A value of the biaxial strain in its plane is sought for which Al2SeS (single layer) has a minimum direct gap of 2.669 eV, within 0.006 eV. The minimum direct gap is calculated with revPBE using GPAW. Only the settings 0, +1, +2 and +3 % can be used for runs.

At +2 %, a value of 2.652 eV is obtained.
The value is below the target, and the direction of change is not yet known, so +3 % is tried next. It gives 2.469 eV.
The direction was wrong, and the setting is therefore moved to the other side, to +1 %. This gives 2.683 eV.
The search ends without a suitable setting. The neighbouring settings +1 % and +2 % give results on either side of the target, 2.669 eV, and both lie outside the tolerance. The nearest result, 2.683 eV, belongs to +1 %. Linear interpolation places the target at about +1.5 %.

In the table below, each run is given in the order in which it was performed.

```
strain (%)  minimum direct gap (eV)
2                             2.652
3                             2.469
1                             2.683
```